At which biaxial strain in the (0001) plane does the strain normal to the plane of HfS2 (CdI2 type) come to 1.10 %? We accept results within 0.10 %. The calculations use PBE+D3(BJ) in GPAW 26.7.0. Only the following settings are possible for the runs: -3, -1.5, +1.5 and +3 %.

The first result, at +1.5 %, is -0.62 %. The value so far is too low. We know that a crystal that is stretched in a plane usually gets thinner across it. So the next run used -1.5 %. It gave 0.56 %.

We draw a straight line through the last two results. It meets the target at about -2.9 %. So we run at -3 %, the closest available setting, and get 1.05 %. This is within the tolerance, and the search is finished.

Table of all runs, in the order they were carried out:

| strain (%) | normal strain (%) |
|---|---|
| 1.5 | -0.62 |
| -1.5 | 0.56 |
| -3 | 1.05 |